Search over biaxial strain in the (010) plane for the density of TiAl4Mo (Amm2)

The question was at which biaxial strain in the (010) plane the density of TiAl4Mo (Amm2) reached 4.62 g/cm³, within 0.01 g/cm³. It was answered with PBEsol calculations in GPAW 26.7.0. Runs were available for -2, -1, 0, +1 and +2 %, and only for these.

Starting at +1 %, the calculation returned 4.54 g/cm³.
The value so far was too low. Because stretching a crystal usually lowers its density, the next run used -1 %, which gave 4.62 g/cm³.
This was within the tolerance, and the search ended after two runs.